**Tuning the band gap of TeO3 (R-3c) through the strain along [0001] under uniaxial stress**

At which strain along [0001] under uniaxial stress does the band gap of TeO3 (R-3c) come to 1.219 eV, within 0.010 eV? Calculations with OFR2 in VASP answer this. No values are stored for settings other than 0, +1, +2 and +3 %.

A first calculation at 0 % yields 1.431 eV. A first run at the edge of the range gave a value that was too high. Because settings remain on one side only, +1 % is tried next. It gives 1.372 eV. A straight line through the last two runs reaches the target at about +3.6 %. The nearest available setting is +3 %, which gives 1.225 eV. Since this lies within the tolerance of the target, no further runs are needed.